## Finding the thickness of a film with (11-20) faces at which LiCuBrCl (P3m1) has the desired surface energy

The task is to find the thickness of a film with (11-20) faces that gives LiCuBrCl (P3m1) a surface energy of 0.053 J/m² within 0.002 J/m². Each run is a PBEsol calculation in GPAW 26.7.0 with local orbitals. Calculations can only be done at 3.9, 7.8, 11.6 and 15.5 Å.

Starting at 7.8 Å, the result is 0.183 J/m².

That is too high, and one run does not show which way to go, so the second run is at 15.5 Å. It gives 0.053 J/m². With this result inside the tolerance, the search is complete after two runs.